**Tuning the mean nearest-neighbour distance of Ge2TeS (Pm) by biaxial strain in the (001) plane**

To find the biaxial strain in the (001) plane that brings the mean nearest-neighbour distance of Ge2TeS (Pm) to 2.5964 Å (within 0.0006 Å), a series of MACE-MPA-0 calculations was run in MACE. Only the following settings can be checked: -1, 0, +1 and +2 %.

Run 1 was made at −1 % and gave 2.5860 Å. Current result: too low. It is known that stretching a crystal usually moves its atoms apart. That points to 0 %, which gives 2.5922 Å.

From the last two points, a linear estimate places the target at about +0.7 %. The run at +1 %, the closest setting, returns 2.5962 Å. The result meets the target (2.5964 Å) within tolerance. Search complete.